### A crystal with the wanted band gap among crystals of space group F-43m

The target was a band gap of 3.9 eV, within 0.2 eV. The candidates were 12 crystals of space group F-43m. I calculated one at a time, with HSE03 in VASP 6.6.1. All crystal structures come from an earlier relaxation with PBEsol. These are the known mean atomic masses of the candidates:

```
candidate,mean atomic mass (u)
MgCr4CoO8,29.94
NaHfTiBiO6,55.43
GaAlAs2,61.64
CsRbPtI6,130.54
MgTiGaIr,83.53
MgAl4CoO8,22.80
GaMo4Se8,83.48
LiHfTiBiO6,53.83
CaTaSbO6,48.75
Al6GaBN8,22.16
SnSiO4,35.13
TaZnSbO6,51.56
```

For crystals of space group F-43m, earlier results show a clear trend. A higher mean atomic mass usually means a smaller band gap. So I picked candidates with that in mind.

1. GaAlAs2 came first, with a result of 1.6 eV.
2. The result was below the target. So I went to a lower mean atomic mass and chose Al6GaBN8 (22.16 u). That gave 4.2 eV.
3. A straight line through the last two results puts the target at a mean atomic mass of about 26.72 u. Of those left, MgCr4CoO8 comes nearest, at 29.94 u. It gave 3.8 eV.

That matches 3.9 eV within the tolerance. This is the one. It took three runs.